### Search over the pressure for a specified elastic constant C11 in ZnSe (wurtzite)

The aim here is to find the pressure at which ZnSe (wurtzite) has an elastic constant C11 of 112.32 GPa, within 0.70 GPa, using PBEsol calculations in VASP. The workflow supports runs at the following settings only: 0, 1, 2, 3 and 4 GPa.

At 0 GPa, the initial run yields 105.76 GPa. With the first run at the limit of the range giving too low a value, the remaining settings all lie on one side of it. Of these, 1 GPa is taken next. The result is 109.55 GPa. The last two runs, joined by a straight line, point to about 1.7 GPa. Running at the nearest available setting, 2 GPa, gives 112.68 GPa. As this falls within the tolerance, the search is complete after three runs.